The aim was an in-plane stress of 6.24 GPa for PdMoGe (P-62m), within 0.70 GPa, by adjusting the biaxial strain in the (10-10) plane. All runs were PET-OMat-S calculations in UPET 0.3.1. The set-up only allows runs at -3, -1.5, +1.5 and +3 %, so I can't check any intermediate values.

I started at -3 %, which gave -6.94 GPa. So far the value had come out too low. As more stretching needs more tensile stress, the sensible next step was -1.5 %, and that run gave -3.53 GPa. Fitting a straight line to the last two runs points to about +2.8 %. The run at +3 %, as close to that as the settings allow, gave 6.40 GPa. That falls within the tolerance, so no further runs were needed.